Selecting among crystals of four elements by mean nearest-neighbour distance

Which of 13 crystals of four elements has a mean nearest-neighbour distance of 2.26 Å, within 0.03 Å? Calculations in the unnamed plane-wave code with PBE answer this, one candidate after another. The mean atomic mass of all candidates is already available. It is listed below.

```
candidate     structure  mean atomic mass (u)
Ga2In2Sb3As         R3m                 101.2
Cs2ZrI2F4        P4/mmm                  76.3
TiTaNb2C3           R3m                  64.4
BaSrHf2O6        P4/mmm                  67.8
Cr2MoCN2           Amm2                  40.0
La2TiAlSe6       P4/mmm                  82.6
Y2Sc2InN5          C2/m                  45.3
LuInCu2O4         P-3m1                  60.1
LaGdGe2Sn2         Pmm2                 113.1
Hf2V2WMo           C2/m                 123.1
Cd2Hg3Te3Se2         Cm                 136.7
Ba2TiRuO6         Fm-3m                  52.0
AlB2Sb3P6          P31m                  50.0
```

For crystals of four elements, earlier results link mean atomic mass and mean nearest-neighbour distance. When the mean atomic mass is higher, the mean nearest-neighbour distance is mostly larger as well. This guides the search.

We start with Cr2MoCN2. The calculation gives 2.07 Å. The value is too low. We therefore choose a crystal with a higher mean atomic mass. That crystal is TiTaNb2C3, with 64.4 u. It gives 2.19 Å. The last two results define a straight line. That line reaches the target at a mean atomic mass of about 78.6 u. Of the candidates left, Cs2ZrI2F4 is nearest (76.3 u). It yields 2.70 Å. Drawing a straight line through the two latest results gives a mean atomic mass of about 66.0 u. The nearest candidate left is BaSrHf2O6, with a mean atomic mass of 67.8 u. Its result is 2.25 Å. The value meets the target of 2.26 Å. The search ends with this crystal.